At which biaxial strain in the (001) plane does the maximum zone-centre phonon frequency without LO shift of Ga2SbAs (P-4m2) reach 222 cm⁻¹, within 1 cm⁻¹? To answer this I ran calculations with MACE-MPA-0 in MACE 0.3.16. The calculations can only be carried out at -2.4, -1.2, 0, +1.2 and +2.4 %, so the answer is limited to these settings.

The starting point was -1.2 %, where the result was 230 cm⁻¹. The result is too high, but a single run cannot indicate the direction. A second run at -2.4 % gave 235 cm⁻¹. The last two runs, joined by a straight line, suggest about +0.7 %. At +1.2 %, the nearest setting available, the result was 222 cm⁻¹. As this is within the tolerance, no further runs were needed. The search took three runs in total.